# Screening crystals that contain indium by band gap

This search runs through 11 crystals that contain indium one by one. It stops at a band gap of 0.31 eV, within 0.03 eV. All calculations use rev-vdW-DF2 in CP2K. These calculations start from structures relaxed with PBE. The mean atomic mass of all candidates is already at hand:

```
candidate            mean atomic mass (u)
Ga2In3Te3Se2 (C2/m)                   102
Cs7K5In2As6 (Pm)                       90
Sc2GaInCd2O8 (C2/m)                    45
Ga2InN3 (R3)                           49
In2Pt8As (P4/mmm)                     170
In2Pt8Bi (P4/mmm)                     182
GaIn6Sb (P-6m2)                       110
YScInN3 (P-3m1)                        48
Y2Sc2InN5 (I4/mmm)                     45
ScInS3 (P6_3/mmc)                      51
AlIn2AsP2 (Imm2)                       66
```

Among crystals that contain indium, a higher mean atomic mass mostly goes with a smaller band gap. Earlier results show this. The choice of candidate follows it.

First up: Ga2InN3, with a calculated band gap of 0.61 eV.

Too high. AlIn2AsP2, with a higher mean atomic mass of 66 u, comes next. It yields 0.77 eV.

The rule of thumb fails for AlIn2AsP2. The result moved away from the target. The mean atomic mass is only a partial guide. To bring the result down, I went to GaIn6Sb, which has a higher mean atomic mass (110 u). Its result was 0.00 eV.

A straight line through the last two results points to a mean atomic mass of roughly 92 u. Among those left, Cs7K5In2As6 is nearest with 90 u. Its result is 0.31 eV.

This is the crystal that was looked for. The search took four runs.